Target: a density of 7.340 g/cm³, give or take 0.100 g/cm³. Candidates: 11 crystals that contain titanium. Method: PBEsol in the unnamed code, one crystal per run.

The mean atomic mass of every candidate is already known:

```
candidate       structure  mean atomic mass (u)
Zr3TiNi4Ge4         P-43m                 70.57
Ba3HfTi2O9          P-3m1                 55.35
Ti2Al2Cu2PtIr       P-4m2                 83.01
TiCrN2             P4/mmm                 31.97
Ti2NbSi4Ge2          C222                 49.58
Hf2TiO6              C222                 55.65
Ti2V2SiGe            P4mm                 49.72
ZrTiC2               R-3m                 40.78
TiAg             I4_1/amd                 77.87
ZrTiSi2              Pmmm                 48.82
TiGa3          Cu3Au type                 64.26
```

Earlier results for crystals that contain titanium show that those with a higher mean atomic mass mostly have a higher density. That guides the choice here. Ti2NbSi4Ge2 first. Its density is 5.663 g/cm³. Too low, so we go to a higher mean atomic mass: TiGa3 (64.26 u), which gives 7.021 g/cm³. Linear estimate from the last two results: a mean atomic mass of about 67.71 u. The closest remaining candidate is Zr3TiNi4Ge4 (70.57 u). Result: 7.325 g/cm³. This is the crystal that was sought, with a value matching 7.340 g/cm³.